The aim was to identify, among 11 crystals that contain tin, a crystal whose formation energy is -0.391 eV/atom to within 0.090 eV/atom, with each candidate calculated in turn by revPBE in SIESTA 5.4.2. For every candidate, the mean atomic mass was available beforehand and is given below.

| candidate | mean atomic mass (u) |
|---|---|
| LuAlSn (Imma) | 107 |
| Ge2Sn2Te3Se (Cm) | 106 |
| PdSn4 (Ccce) | 116 |
| Sn3TeSeS (Imm2) | 99 |
| Sn2SeS (Pmm2) | 87 |
| Zr2SnPbO6 (P4/mmm) | 60 |
| TiSnPb2O6 (P4/mmm) | 68 |
| CuAu2Pt3Sn6 (P-3m1) | 146 |
| Ba2TiSnO6 (P4/mmm) | 54 |
| Ba3Sr3Sn2S2 (P-4m2) | 98 |
| LuGaSn (Imma) | 121 |

The choice among the candidates is guided by earlier results for crystals that contain tin, in which a higher mean atomic mass mostly came with a higher formation energy.

The first candidate is LuAlSn, with a calculated formation energy of -0.284 eV/atom.

The value lies above the target, and the next candidate, Ge2Sn2Te3Se, has a lower mean atomic mass of 106 u. It yields -0.229 eV/atom.

The result for Ge2Sn2Te3Se runs counter to the rule of thumb and lies further from the target, so the mean atomic mass does not settle the matter by itself. With the result above the target, we turned to Sn3TeSeS, whose mean atomic mass of 99 u is lower, and found -0.395 eV/atom.

The search therefore ends with this crystal, which is the one that was sought.